Finding the strain along [100] under uniaxial stress that gives CsPbIBr2 (Amm2) a target density

For CsPbIBr2 (Amm2), I searched for the strain along [100] under uniaxial stress that brings the density to 4.666 g/cm³ ± 0.007 g/cm³. All runs used PBEsol in VASP. I can only run calculations at the following settings: -1.5, 0, +1.5 and +3 %.

At 0 %, the first result was 4.771 g/cm³.

The last value was too high. Because stretching a crystal usually lowers its density, I chose +1.5 % for the next run, and it gave 4.723 g/cm³.

The linear estimate from the two latest runs is +3.3 %. Taking the nearest setting, +3 %, I obtained 4.670 g/cm³.

The result lies within the tolerance of the target, so no further runs are needed.

All of the runs above are summarized in the following table, in chronological order.

\begin{tabular}{lr}
\hline
strain (\%) & density (g/cm³) \\
\hline
0 & 4.771 \\
1.5 & 4.723 \\
3 & 4.670 \\
\hline
\end{tabular}